### Controlling the volume per atom of ZrTa2Si6 (C222) with the biaxial strain in the (010) plane

To find the biaxial strain in the (010) plane at which ZrTa2Si6 (C222) has a volume per atom of 14.721 Å³ (within 0.030 Å³), I ran PBE calculations in GPAW 26.7.0. We can run the calculations at -2.4, -1.6, -0.8 and 0 % and at no other setting.

At 0 %, the first calculation gives 15.284 Å³. So far the value is too high. The next setting follows from the fact that stretching a crystal usually gives it more volume, which points to -0.8 %. Its result is 15.086 Å³. The straight line through the two most recent points crosses the target at about -2.27 %. Running at -2.4 %, the nearest option, gives 14.703 Å³. With this result inside the tolerance, the search is complete after three runs.

The table below lists every run from the steps above in chronological order.

| strain (%) | volume per atom (Å³) |
|---|---|
| 0 | 15.284 |
| -0.8 | 15.086 |
| -2.4 | 14.703 |